How to search films with (0001) faces that contain oxygen for a target surface energy

Our goal is a crystal with a surface energy of 2.7 J/m², within 0.1 J/m², chosen from 10 films with (0001) faces that contain oxygen. The calculations use rigid-ion Morse in LAMMPS 22 Jul 2025, and we run them for one candidate at a time.

Here are the candidates together with their mean nearest-neighbour distances, taken from earlier calculations.

| candidate | crystal structure | film | mean nearest-neighbour distance (Å) |
|---|---|---|---|
| MgSiO3(0001) | R-3 | 18.3 Å | 1.77 |
| MgO(0001) | P6_3/mmc | 8.5 Å | 2.02 |
| CaSnO3(0001) | R-3 | 15.2 Å | 2.08 |
| MgSnO3(0001) | R-3 | 18.6 Å | 2.01 |
| TiCoO3(0001) | R-3 | 14.0 Å | 1.93 |
| SiO2(0001) | P3_121 | 5.5 Å | 1.51 |
| TiZnO3(0001) | R-3 | 13.8 Å | 1.92 |
| Sc2O3(0001) | R-3c | 7.2 Å | 2.01 |
| Gd2O3(0001) | P-3m1 | 17.9 Å | 2.31 |
| MgTiO3(0001) | R-3 | 9.2 Å | 1.93 |

Among films with (0001) faces that contain oxygen, a larger mean nearest-neighbour distance mostly goes together with a lower surface energy, as earlier results show. This gives us a useful hint for choosing the next candidate. We begin the search with CaSnO3(0001). The result is 1.0 J/m². Since the value is too low, a crystal with a smaller mean nearest-neighbour distance is chosen next. This is MgSiO3(0001), with 1.77 Å, and it gives 1.5 J/m². Too low. So the next pick has a smaller mean nearest-neighbour distance. SiO2(0001), with 1.51 Å, gives 2.7 J/m². This lies close enough to 2.7 J/m², so the search ends with this crystal after three runs.